Calculations with PBE in GPAW 26.7.0 are used to identify the thickness of a film with (10-10) faces that brings the surface energy of Al (hcp) to 0.819 J/m², within 0.006 J/m². Only the settings 4.9, 7.4, 9.9 and 12.4 Å are accessible to calculation.

The search begins at 7.4 Å, where the result is 0.808 J/m². The result lies below the target. Since one run alone does not show which way to go, a further calculation follows at 4.9 Å. It yields 0.726 J/m². The previous step moved away from the target, so the search turns to 9.9 Å, on the opposite side. This yields 0.822 J/m². At 9.9 Å, the calculation gives 0.822 J/m², which meets the target. This completes the search after three runs.